The following question is considered: at which biaxial strain in the (100) plane is a strain normal to the plane of -0.74 % obtained for GaInSbP (Pmm2), within 0.20 %? It is answered by calculations with PBEsol in VASP 6.6.1. The settings open to calculation are restricted to -2.4, -1.2, +1.2 and +2.4 %.

The search is begun at +2.4 %, where -1.58 % is obtained. The value obtained so far is too low. Since a crystal that is stretched in a plane usually gets thinner across it, the next run is made at -1.2 %, which gives 0.82 %.

From a straight line through the two most recent results, the target is expected at about +1.1 %. At +1.2 %, the closest setting available, -0.74 % is obtained. The tolerance is thereby met, and no further runs are needed.